The question considered is which strain along [010] under uniaxial stress brings the band gap of HfO2 (Pnma) to 2.980 eV, with a tolerance of 0.020 eV. It is answered by PBEsol calculations in CP2K. The search is restricted to the computed settings, namely -3, -2, -1 and 0 %.

Starting at 0 %, the value obtained is 3.384 eV. A value that is too high at the outermost setting leaves only one direction open. This was the outcome of the first run, and the search continued with -2 %, which gave 3.127 eV. A linear estimate from the last two results places the target near -3.1 %. The closest setting, -3 %, gives 2.993 eV. This value lies within the tolerance of the target, and the search stops after three runs.